The question is at which pressure the Fermi velocity of AlSb (R-3m) reaches 13.1 ×10⁵ m/s, within 0.1 ×10⁵ m/s. Calculations with LDA+SOC in VASP answer it. Calculations can be performed at 0, 2, 4 and 6 GPa and at no other setting.

The search starts at 4 GPa. The result is 13.8 ×10⁵ m/s. The result lies above the target. The direction of change is not yet known. A second run follows at 2 GPa. It gives 13.5 ×10⁵ m/s.

By a straight line through the last two points, the target lies near -0.7 GPa. 0 GPa is the nearest setting available. It yields 13.1 ×10⁵ m/s. The target of 13.1 ×10⁵ m/s is met within the tolerance. The search stops here.